## Share of Zr replaced by Nb and the lattice parameter a of ZrN (rock salt)

The question here is at which share of Zr replaced by Nb the lattice parameter a of ZrN (rock salt) comes within 0.01 Å of 4.55 Å. I answered it with PBEsol calculations in the unnamed plane-wave code. The answer has to come from runs at 0, 25, 50, 75 and 100 %, as I cannot run at any other setting.

I started at 50 %, which gives 4.47 Å. Too low, but from one run alone I could not tell which way to move. A second run at 75 % gives 4.42 Å.

A straight line through the two latest runs points to about 10 %. The nearest available setting is 0 %, where I obtained 4.55 Å. That result lies close enough to the target of 4.55 Å, and the search stops after three runs.

All runs are collected in the following table in the order in which they were carried out.

```
share replaced (%)  a (Å)
50                   4.47
75                   4.42
0                    4.55
```